**Choice of a crystal with a prescribed electron affinity from sheets that contain sulfur**

Which of 11 sheets that contain sulfur comes to an electron affinity of 5.55 eV, within 0.06 eV? Calculations with rev-vdW-DF2 in VASP, made one candidate at a time, answer this. The structures used here had previously been relaxed with PBE+D3(BJ). The table below lists the band gap of each candidate, taken from earlier calculations.

| candidate | form | band gap (eV) |
|---|---|---|
| Sb2S3 | single layer | 0.75 |
| SnS2 | 2 layers | 1.45 |
| WS2 | 3 layers | 1.11 |
| ZrS2 | parallel, S over S | 0.96 |
| MoS2 | turned 180°, S over a hollow | 1.24 |
| WTeS | single layer | 1.33 |
| MoSeS | single layer | 1.68 |
| ReSeS | 2 layers | 1.26 |
| Bi2S3 | 2 layers | 0.70 |
| ZrSnS4 | single layer | 0.24 |
| Mo2SeS3 | single layer | 1.70 |

In earlier results for sheets that contain sulfur, those with a larger band gap mostly had a smaller electron affinity. I relied on this when choosing the next candidate. A first calculation for ReSeS gave 4.17 eV. With the result too low, a smaller band gap was called for, and Bi2S3 (0.70 eV) came next, giving 5.52 eV. The calculation for Bi2S3 gave 5.52 eV, which meets the target of 5.55 eV.